# Screening of films with (10-10) faces for a target electron affinity

The aim of this search is to identify, among 12 films with (10-10) faces, one whose electron affinity equals 4.212 eV to within 0.050 eV. Each candidate was calculated individually with Quantum ESPRESSO at the PBE level. The band gap of each candidate, as known from earlier calculations, is listed in the table below.

| candidate | crystal structure | film | band gap (eV) |
|---|---|---|---|
| AlP(10-10) | wurtzite | 6.7 Å | 1.85 |
| CdS(10-10) | wurtzite | 3.6 Å | 1.95 |
| Mg3Cd3Te2SeS3(10-10) | P31m | 19.5 Å | 1.49 |
| AlN(10-10) | wurtzite | 10.8 Å | 2.62 |
| CdTe(10-10) | – | 12 Å, Te at the surface | 1.18 |
| AlGa2In3N6(10-10) | P31m | 10.1 Å | 0.85 |
| Al5GaN6(10-10) | P31m | 14.1 Å | 2.90 |
| GaP(10-10) | wurtzite | 13.4 Å | 1.38 |
| Pb4SeS3(10-10) | R-3m | 3.7 Å | 1.01 |
| Zn4S3O(10-10) | – | 13 Å, O at the surface | 1.61 |
| ZnS(10-10) | P6_3mc | 7.8 Å | 0.95 |
| LaI3(10-10) | P6_3/m | 7.9 Å | 2.39 |

Among films with (10-10) faces, a larger band gap has in earlier results mostly gone with a smaller electron affinity. The selection of candidates was guided accordingly. The first candidate is Zn4S3O(10-10), for which the electron affinity comes out at 3.990 eV. The result is under the target, so we moved to GaP(10-10), a crystal with a smaller band gap (1.38 eV). Its value is 3.851 eV. Contrary to the expected trend, GaP(10-10) moves the result away from the target, so the band gap cannot be the sole guide. Being below the target, this result points to a smaller band gap. AlGa2In3N6(10-10), with 0.85 eV, was therefore calculated next and gives 4.543 eV. A straight line through the last two results puts the target at a band gap of about 1.10 eV. Of the remaining candidates, CdTe(10-10) comes closest (1.18 eV), and it gives 4.119 eV. The last two results, connected by a straight line, point to a band gap of around 1.11 eV. Of those remaining, Pb4SeS3(10-10) lies nearest at 1.01 eV and yields 3.563 eV. The result for Pb4SeS3(10-10) moved away from the target, contrary to the rule of thumb, so the band gap is evidently not the only factor. Being below the target, this result points to a smaller band gap. ZnS(10-10), with 0.95 eV, was therefore calculated next and gives 4.178 eV. The search is thus completed with ZnS(10-10), whose value of 4.178 eV meets the target, after six runs.